The question is which biaxial strain in the (001) plane gives LiAlAg2 (P4/mmm) a mean nearest-neighbour distance of 2.763 Å, allowing 0.001 Å. It is settled by PBE calculations in GPAW. Of all possible settings, only 0, +0.5, +1 and +1.5 % are covered by calculations.

Starting at 0 % yields 2.750 Å.

At this point the value is too low. From physics, stretching a crystal usually moves its atoms apart, so +0.5 % comes next, with a result of 2.756 Å.

The last two runs, joined by a straight line, point to roughly +1.08 %. +1 % is the closest setting available and yields 2.763 Å.

Here the result is close enough to 2.763 Å to fall within the tolerance, which ends the search.